**Identification of a crystal with a given minimum direct gap among crystals of three elements**

Calculations with PBE+D3 in SIESTA 5.4.2 are used to find, among 12 crystals of three elements, one with a minimum direct gap of 4.688 eV within 0.100 eV. Each calculation treats a single candidate. The geometries on which these values rest were obtained by relaxation with r2SCAN. The following table lists the candidates together with the mean atomic mass of each, already known.

\begin{tabular}{lr}
\hline
candidate & mean atomic mass (u) \\
\hline
SiGeO4 (P321) & 27.5 \\
K6Si2O7 (P2\_1/c) & 26.9 \\
Zn2As2O7 (C2/m) & 35.7 \\
NaHO (P2\_1/m) & 13.3 \\
Al4GeO8 (C2/m) & 23.7 \\
SrSi6N8 (Imm2) & 24.5 \\
In2SeS (Pmn2\_1) & 85.2 \\
In8AsP7 (Cm) & 75.6 \\
Ga5InN6 (P3m1) & 45.6 \\
Cu3PSe4 (Pmn2\_1) & 67.2 \\
AlIn3N4 (Pm) & 53.4 \\
CaCO3 (Pnma) & 20.0 \\
\hline
\end{tabular}

Within crystals of three elements, those with a higher mean atomic mass have in earlier results mostly shown a smaller minimum direct gap. The next candidate is chosen with this in mind. The first candidate is SiGeO4, whose minimum direct gap comes out as 4.021 eV. The value lies below the target. Choosing a lower mean atomic mass, the next candidate is CaCO3 at 20.0 u, giving 4.714 eV. With this result the search among the crystals is complete, after two runs.